We look for the pressure at which the mean nearest-neighbour distance of Cr3MoO8 (Cmmm) reaches 1.9255 Å, within 0.0006 Å, and answer this with PBE calculations in VASP. We restrict the search to 0, 1.5, 3 and 6 GPa, since the setup allows runs at these settings only.

Our first run uses 3 GPa and returns 1.9240 Å. The current value is too low, and pressure usually brings the atoms closer together. The next run therefore uses 1.5 GPa and returns 1.9268 Å. The results for the neighbouring settings 1.5 GPa and 3 GPa straddle 1.9255 Å, and neither is close enough. The search settles on 1.5 GPa, the closer of the two, with 1.9268 Å. A linear fit between them reaches the target at about 2.2 GPa.